# Among single layers, a crystal with the wanted band gap

Out of 10 single layers, we want the one with a band gap of 1.36 eV within 0.07 eV. The band gap comes from PBE+D3 calculations in Quantum ESPRESSO, done candidate by candidate.

The following table collects the mean nearest-neighbour distance of the candidates from earlier calculations.

| candidate | mean nearest-neighbour distance (Å) |
|---|---|
| CuSnO2 | 2.03 |
| Al3BN4 | 1.62 |
| AlN | 1.80 |
| AlB3N4 | 1.50 |
| GeS2 | 2.26 |
| HgGeCl6 | 2.39 |
| CdGeCl6 | 2.38 |
| InTe | 2.83 |
| SrPbPBr | 2.91 |
| In2SeS | 2.60 |

For single layers, earlier results show a band gap that is mostly smaller where the mean nearest-neighbour distance is larger. We let this guide which candidate to try.

We start with HgGeCl6, which gives 2.35 eV. Above target, so we go to InTe, whose mean nearest-neighbour distance is larger at 2.83 Å. Result: 1.46 eV. A straight line through the last two results puts the target at a mean nearest-neighbour distance of about 2.88 Å. Of the candidates left, SrPbPBr comes nearest (2.91 Å), and it gives 1.32 eV. The result lies within the tolerance, so this crystal is the one we wanted.